Which of 15 crystals that contain nitrogen has a band gap of 2.1 eV, within 0.1 eV? The band gap is calculated for one candidate at a time, with HSE06 in VASP. All structures come from an earlier relaxation with PBEsol.

For each candidate, the known mean atomic mass is shown in the table.

```
candidate,mean atomic mass (u)
YSc2Ga3N6 (Cm),39.34
YAl3N4 (Pm-3m),28.23
TaNb3N4 (C2),64.46
Mn3GaN (Pm-3m),49.71
ScGaN2 (Fd-3m),35.67
ScInN2 (R-3m),46.95
La4N3F3 (P2/m),65.47
CdSiN2 (R3m),42.13
Zr2SN2 (P-3m1),48.50
Ga2PN (Pmn2_1),46.11
ScGa2InN4 (P-42m),44.41
ScAl4InN6 (Cm),29.31
Al3InN4 (P3m1),31.47
Co3N (P6_322),47.70
Si2GeN4 (R3m),26.40
```

We choose candidates using a trend in earlier results for crystals that contain nitrogen. In these, the band gap is mostly smaller when the mean atomic mass is higher.

CdSiN2 is the first candidate. It gives 0.6 eV. The value falls short of the target. YAl3N4, whose mean atomic mass is lower at 28.23 u, is calculated next. It gives 2.8 eV. By a linear estimate, the target needs a mean atomic mass of about 32.65 u. Among the remaining crystals, Al3InN4 is closest at 31.47 u. Its result is 2.6 eV. A straight line through the last two results puts the target at a mean atomic mass of about 39.57 u. Of the candidates left, YSc2Ga3N6 comes nearest, with 39.34 u. It gives 2.1 eV. This matches the target of 2.1 eV. The search stops with this crystal.